Using PBEsol in GPAW 26.7.0, we calculated the band gap for one candidate at a time in order to find which of 8 crystals of space group Pmc2_1 that contain nitrogen reaches 2.958 eV within 0.100 eV. Structural relaxation had been performed separately, using r2SCAN, before the properties were calculated. The candidates and their known mean atomic masses are listed in the table below.

| candidate | mean atomic mass (u) |
|---|---|
| ZnGaNO | 41.3 |
| ZnAlNO | 30.6 |
| Al2PN | 24.7 |
| GaAlN2 | 31.2 |
| In2PN | 68.7 |
| InAlN2 | 42.5 |
| ZnInNO | 52.6 |
| AlBN2 | 16.5 |

The selection relied on a trend seen in earlier results for crystals of space group Pmc2_1 that contain nitrogen, in which a higher mean atomic mass usually accompanies a smaller band gap.

We began with In2PN, for which the band gap was calculated to be 0.000 eV.

With the result below the target, the search moved to GaAlN2, whose mean atomic mass is lower at 31.2 u, and obtained 3.011 eV.

This crystal thus satisfies the target of 2.958 eV and concludes the search.